Among 11 crystals of space group R3m, a crystal with a minimum optical phonon frequency of 40.44 cm⁻¹ within 3.00 cm⁻¹ is sought. The minimum optical phonon frequency is calculated for one candidate at a time, with MACE-MPA-0 in MACE. Earlier calculations give the volume per atom of every candidate, as listed in the following table.

```
candidate,volume per atom (Å³)
BaAlInO4,14.67
B7Sb3P4,14.62
LiAu2Sn2Pb,25.03
AlGaCO,12.31
GeSn9,34.49
Si5Ge3Sn2,23.88
BSbAsP,20.42
GaIn3Sb4,34.54
Ti2NbVN4,9.65
SiSn2Pb,32.75
Ti2CoCuSb2,17.54
```

The choice is guided by earlier results for crystals of space group R3m, in which a larger volume per atom mostly came with a lower minimum optical phonon frequency.

The search starts with GeSn9, which gives 19.78 cm⁻¹.

With the result too low, LiAu2Sn2Pb is calculated next, as its volume per atom of 25.03 Å³ is smaller. The value obtained is 30.87 cm⁻¹.

By linear estimate, the target corresponds to a volume per atom of about 16.87 Å³. The next candidate is therefore Ti2CoCuSb2, whose volume per atom is 17.54 Å³. It gives 95.09 cm⁻¹.

The last two results, joined by a straight line, point to a volume per atom of about 23.91 Å³. The candidate Si5Ge3Sn2, with 23.88 Å³, lies closest and gives 40.15 cm⁻¹.

This crystal is therefore the one sought, and the search ends after four runs.